**Finding the strain along [001] under uniaxial stress that gives ZrHfCN (P2/m) a target density**

We determine the strain along [001] under uniaxial stress at which the density of ZrHfCN (P2/m) reaches 10.097 g/cm³ within 0.004 g/cm³, using optB86b-vdW calculations in VASP. We considered exclusively the values -1.5, -1, -0.5 and 0 %.

A first calculation at 0 % returns 10.039 g/cm³. At this stage the result is too low. It is known that stretching a crystal usually lowers its density. The search therefore moves to −0.5 %, which yields 10.068 g/cm³. Following a straight line through the latest pair of runs points to roughly −1.00 %. The calculation at −1 % returns 10.096 g/cm³. The result agrees with the target of 10.097 g/cm³ within the tolerance, and the search is complete.